**Locating a required density among crystals that contain magnesium**

Task: search 13 crystals that contain magnesium for a density of 6.007 g/cm³ within 0.200 g/cm³, running LDA in VASP 6.6.1 for one candidate at a time.

Each candidate's mean atomic mass is available from the start:

| candidate | structure | mean atomic mass (u) |
|---|---|---|
| MgSe | zinc blende | 52 |
| Mg2HgSeS2 | Cm | 65 |
| MgZnO2 | Imma | 30 |
| MgSe | rock salt | 52 |
| MgHgTe2 | R3m | 120 |
| Mg3Sn | P6_3/mmc | 48 |
| LaMgScO4 | I4mm | 39 |
| MgP2O6 | C2/m | 20 |
| Mg3ZnS4 | P-43m | 33 |
| MgSnO3 | P4mm | 38 |
| SrMg2Sb2 | P-3m1 | 76 |
| MgCdPbO4 | Imma | 58 |
| Mg3Ag4Pt4Pb | Pmm2 | 124 |

Guide: in earlier results for crystals that contain magnesium, the density is mostly higher where the mean atomic mass is higher.

1. The first candidate is MgZnO2, with a density of 5.475 g/cm³.
2. Since the value is too low, MgSnO3 follows, its mean atomic mass being higher at 38 u. It yields 4.798 g/cm³.
3. The value for MgSnO3 is further off than before, against the rule of thumb. Mean atomic mass is not all that matters, and the search continues. To bring the value up, we choose a higher mean atomic mass. MgSe (zinc blende) has 52 u and gives 3.373 g/cm³.
4. With MgSe (zinc blende), the result departs from the target despite the rule of thumb. Mean atomic mass is therefore not everything, and we proceed. To bring the value up, we choose a higher mean atomic mass. SrMg2Sb2 has 76 u and gives 4.379 g/cm³.
5. A straight line through the last two results puts the target at a mean atomic mass of about 115 u. Of the crystals left, MgHgTe2 comes nearest (120 u), and it gives 6.035 g/cm³.

The search ends here: this crystal is the one sought, after five runs.